**Screening of crystals of space group Imm2 that contain phosphorus for a target maximum zone-centre phonon frequency without LO shift**

Among 12 crystals of space group Imm2 that contain phosphorus, the one with a maximum zone-centre phonon frequency without LO shift of 399.2 cm⁻¹, within 20.0 cm⁻¹, is sought. The maximum zone-centre phonon frequency without LO shift is calculated for one candidate at a time with LDA in VASP. The bulk modulus of each candidate, known from earlier calculations, is listed in the following table.

| candidate | bulk modulus (GPa) |
|---|---|
| Al3PN2 | 152 |
| In3SbAsP | 58 |
| Al3AsP2 | 85 |
| Al3As2P | 80 |
| Al3SbAsP | 72 |
| B3SbAsP | 140 |
| In3AsP2 | 67 |
| In2BAsP2 | 85 |
| TaNbP2 | 218 |
| Al4GaP5 | 90 |
| Ga3SbAsP | 71 |
| Al2Ga2InP5 | 86 |

For crystals of space group Imm2 that contain phosphorus, a higher bulk modulus has been found in earlier results to go mostly with a higher maximum zone-centre phonon frequency without LO shift, and the selection was guided accordingly.

The search is started with Al3AsP2, which gives 436.8 cm⁻¹. This result is too high, so a crystal with a lower bulk modulus is taken next: Ga3SbAsP, with a bulk modulus of 71 GPa. It gives 338.7 cm⁻¹. Based on a straight line through the last two values, the target lies at a bulk modulus of approximately 80 GPa. The closest candidate not yet calculated is Al3As2P, at 80 GPa, and its result is 422.5 cm⁻¹. With the result above the target, Al3SbAsP is selected next for its lower bulk modulus of 72 GPa. This yields 404.6 cm⁻¹. This is within the tolerance of the target, 399.2 cm⁻¹, and this crystal is therefore identified as the one sought. The search ended after four runs.